**Target mean nearest-neighbour distance for Ta2NbAsO10 (Pm): a scan over pressure**

This search looks for the pressure that brings the mean nearest-neighbour distance of Ta2NbAsO10 (Pm) to 1.83 Å. A deviation of up to 0.01 Å is accepted. All runs use MACE-MPA-0 in MACE. Runs were possible only at the settings 0, 5, 10, 15 and 20 GPa.

The first run, at 15 GPa, gives 1.85 Å. The result so far is too high. It is known that pressure usually brings the atoms closer together. The next run therefore uses 20 GPa. It gives 1.83 Å. The result is within the tolerance. No further runs are needed.